A crystal with a chosen linear thermal expansion coefficient at 300 K from among crystals of space group R-3m that contain sulfur

The question here is which of 9 crystals of space group R-3m that contain sulfur has a linear thermal expansion coefficient at 300 K of 16.75 ×10⁻⁶/K, within 0.10 ×10⁻⁶/K. The linear thermal expansion coefficient at 300 K is calculated with PBEsol in Quantum ESPRESSO, for one candidate at a time. As a starting point, the following table lists the bulk modulus for each candidate, as known from earlier calculations.

```
candidate	bulk modulus (GPa)
NaScS2	56
RbYS2	46
YTlS2	52
NaYS2	49
CsLaS2	40
RbLaS2	41
KLaS2	41
LiYS2	52
InTlS2	56
```

Earlier results for crystals of space group R-3m that contain sulfur show that those with a higher bulk modulus mostly have a larger linear thermal expansion coefficient at 300 K as well, and this guides the choice among the candidates.

Taking KLaS2 as the first candidate, we obtain a linear thermal expansion coefficient at 300 K of 15.61 ×10⁻⁶/K. The value is below the target, and the next candidate is therefore RbYS2, whose bulk modulus of 46 GPa is higher. Its result is 14.39 ×10⁻⁶/K. That RbYS2 moves the result away from the target runs against the rule of thumb and indicates that more than the bulk modulus is involved. The search continues from here. Since the result falls short of the target, we turn to a higher bulk modulus and take YTlS2, with 52 GPa, which gives 16.73 ×10⁻⁶/K. With this value inside the tolerance, the crystal in question has been found.